Screening crystals that contain tin for a wanted minimum direct gap

Goal: find, among 10 crystals that contain tin, a crystal whose minimum direct gap is 1.832 eV give or take 0.200 eV. Method: PBE0@PBE, code: GPAW 26.7.0, one crystal per run. Before these calculations, all structures had been relaxed with PBEsol. Below is the mean atomic mass of each candidate, known before the search starts.

| candidate | structure | mean atomic mass (u) |
|---|---|---|
| Sn3N4 | I-43d | 59 |
| Cs2SnPbI6 | P4/m | 135 |
| Si4SnC5 | I-4 | 29 |
| SnSiO4 | P6_3mc | 35 |
| SnO2 | P1 | 50 |
| SnSeS | R3m | 77 |
| SrSnO3 | I4/mcm | 51 |
| Si3SnO8 | P3 | 28 |
| KCaNbSnO6 | F-43m | 39 |
| SrSnS3 | Pnma | 61 |

A useful guide for crystals that contain tin: in earlier results, a higher mean atomic mass mostly came with a smaller minimum direct gap. We choose candidates with this in mind.

1. We begin with SnSiO4 and obtain 5.688 eV.
2. Too high. The next candidate is SnSeS, with a higher mean atomic mass of 77 u, and it gives 1.960 eV.

That is within the tolerance, so this is the crystal we were looking for.